Target band gap of CaHfO3 (cubic perovskite): scan over pressure

The task was to find the pressure at which the band gap of CaHfO3 (cubic perovskite) reached 5.627 eV, within 0.006 eV. This was answered with calculations using HSE06@PBE in GPAW. The calculations started from crystal structures that had been relaxed with PBEsol. Runs were limited to 0, 3, 6, 9 and 12 GPa, and the answer was sought among these settings only.

We started at 0 GPa, which gave 5.548 eV.

The opening run sat at one end of the range of settings, and its result was too low. That left settings on one side only, and the run at 6 GPa that followed gave 5.629 eV.

This was close enough to the target, and we stopped the search at that point.

Interpolation between the runs placed the exact value of 5.627 eV at about 5.85 GPa.